Calculations with PET-OMAD-S in UPET are performed on one candidate at a time to find which of 12 crystals that contain cadmium has a Grüneisen parameter of 1.3, within 0.1.

As a starting point, the shear modulus of each candidate, as determined in earlier calculations, is shown below.

| candidate | structure | shear modulus (GPa) |
|---|---|---|
| SrCd2Si2 | I4/mmm | 27 |
| CsCdF3 | cubic perovskite | 26 |
| Cd4TeS3 | P-43m | 16 |
| CdSiAsP | I2_12_12_1 | 34 |
| ZnCdTe2 | R3m | 18 |
| Cd4TeSe3 | Cm | 14 |
| Mg2CdS3 | I-4m2 | 17 |
| CdCN2 | R-3m | 22 |
| LiCdAs | half-Heusler | 28 |
| ZnCdO2 | R3m | 25 |
| CdSnF6 | R-3 | 15 |
| ZnCdC2O6 | R-3 | 43 |

Earlier results indicate that, within crystals that contain cadmium, the Grüneisen parameter mostly rises with the shear modulus: those with a higher shear modulus have a larger Grüneisen parameter. The search was directed on this basis.

A value of 2.3 is found for the first candidate, SrCd2Si2. The result lies above the target. Accordingly, Cd4TeSe3, whose shear modulus of 14 GPa is lower, is calculated next and gives 0.5. The result lies below the target. Accordingly, CsCdF3, whose shear modulus of 26 GPa is higher, is calculated next and gives 1.3. The target of 1.3 is reached within the tolerance, and the search was completed after three runs with this crystal.